Search over strain along [1-100] under uniaxial stress for Al2InAs2P (P3m1), target band gap 1.50 eV within 0.01 eV, using HSE06@PBE in GPAW 26.7.0. Structures were relaxed beforehand with PBEsol. The settings are limited to -2.25, -1.5, -0.75 and 0 %.

Beginning at 0 %: 1.58 eV.

Value too high at the extreme setting of the first run. That leaves settings on one side only. Next: -0.75 %, giving 1.49 eV.

The target of 1.50 eV is met within tolerance, so the search stops here.

By interpolation between runs, 1.50 eV itself lies at about -0.667 %.